Which of 10 crystals that contain tungsten has a formation energy of -0.540 eV/atom, within 0.020 eV/atom? To find out, we calculate the formation energy for one candidate after another with PBE+D3(BJ) in VASP.

We start from the volume per atom of each candidate, which earlier calculations provide, as shown in the following table.

| candidate | volume per atom (Å³) |
|---|---|
| TiW3Se4S4 (P-6m2) | 18.75 |
| VWTe2S2 (P3m1) | 20.18 |
| Nb2W2Se7S (Pm) | 20.16 |
| TaWS4 (P-3m1) | 18.11 |
| TiWSeS3 (Cm) | 18.15 |
| VWS4 (Cm) | 16.67 |
| ZrWMo2S8 (Pmm2) | 18.17 |
| WMoS4 (Pmn2_1) | 17.62 |
| WMoTeS3 (P-6m2) | 18.87 |
| W2Se3S (P-3m1) | 19.22 |

Earlier results for crystals that contain tungsten show that those with a larger volume per atom mostly have a higher formation energy, and this guides which candidate to try next. The first candidate is Nb2W2Se7S, and its formation energy comes out as -0.742 eV/atom. Below target. A candidate with a larger volume per atom is taken: VWTe2S2, volume per atom = 20.18 Å³, giving -0.547 eV/atom. This crystal therefore fulfils the search, which ends after two runs.